## The pressure that gives BaFe2P2 (I4/mmm) a chosen lattice parameter c

At which pressure does the lattice parameter c of BaFe2P2 (I4/mmm) reach 11.741 Å? A deviation of 0.030 Å is allowed. The runs use PBEsol in VASP. The settings at which a calculation may be performed are restricted to 0, 2.5, 5 and 10 GPa.

The first result is 12.071 Å. It comes from the run at 0 GPa.

So far the result was too high. It is known that pressure usually shortens the lattice parameters. That pointed to 5 GPa as the next setting. The run gave 11.740 Å. The value is close enough to the target. No further runs are needed.